Finding the share of Zr replaced by Hf that gives Zr2Ga (I4/mcm) a chosen mean nearest-neighbour distance

For Zr2Ga (I4/mcm), the mean nearest-neighbour distance depends on the share of Zr replaced by Hf. The search seeks a mean nearest-neighbour distance of 2.810 Å, within 0.003 Å. The calculations use VASP with r2SCAN. Runs can be made at 0, 25, 50, 75 and 100 % only.

The first run, at 100 %, gives 2.773 Å.

A result that is too low at an extreme setting leaves settings on one side only. The search therefore continued with 75 %. This run gave 2.785 Å.

The last two runs define a straight line. It meets the target at about 23 %. The next run is at 25 %, the nearest setting. The result is 2.810 Å.

The value is within the tolerance of the target, so the search stopped.